The aim is to find, among 12 crystals that contain molybdenum, one with an elastic constant C33 of 272.7 GPa, to within 7.0 GPa. The elastic constant C33 is calculated with PET-MAD-S 1.6 in UPET 0.3.1, one candidate at a time.

Earlier calculations give the following formation energy for each candidate.

| candidate | formation energy (eV/atom) |
|---|---|
| Ti4MoC2N3 (R3m) | -1.362 |
| TaPtMo2 (P4_2/mmc) | -0.225 |
| Nb2Mo3N5 (P-6m2) | -0.789 |
| MoSiC2 (P-4m2) | 0.317 |
| Hf2Mo2CN3 (R-3m) | -0.937 |
| Al10WMo (P312) | -0.218 |
| TiMo2 (I4/mmm) | -0.180 |
| HfMoSiC (R3m) | -0.472 |
| Ta4MoC5 (R-3m) | -0.569 |
| TiMoN (I-4m2) | -0.961 |
| TaNb2Mo3 (P4/mmm) | -0.135 |
| NbMo2 (P-3m1) | -0.045 |

Among crystals that contain molybdenum, a higher formation energy has mostly gone with a lower elastic constant C33 in earlier results. The choice follows this.

1. A first calculation, for Nb2Mo3N5, gives 552.8 GPa.
2. The last result is too high, so a crystal with a higher formation energy comes next: MoSiC2, at 0.317 eV/atom. It gives 260.3 GPa.
3. Below target. Next is NbMo2, whose formation energy is lower, at -0.045 eV/atom. It returns 246.5 GPa.
4. The result for NbMo2 moved away from the target, against the rule of thumb, so the formation energy is not all that counts. The search continues. As the value is below the target, Al10WMo is chosen next for its lower formation energy of -0.218 eV/atom. It yields 270.8 GPa.

This crystal is the one sought, and the search ends.